At which pressure does the band gap of LiCl (rock salt) come to 9.002 eV, to within 0.040 eV? Calculations with PBE0 in PySCF 2.15.1 are used to answer this. All structures used here were previously relaxed with r2SCAN. Calculations are available only at the following settings: 0, 1.5, 3, 4.5 and 6 GPa.

Starting at 0 GPa, the value obtained is 8.548 eV. At the extreme setting used first, the value was too low. This leaves only the settings on one side to be tried. The run at 3 GPa gives 9.025 eV.

With this result inside the tolerance, the search is complete after two runs. If the runs are interpolated, a value of precisely 9.002 eV corresponds to a setting of approximately 2.86 GPa.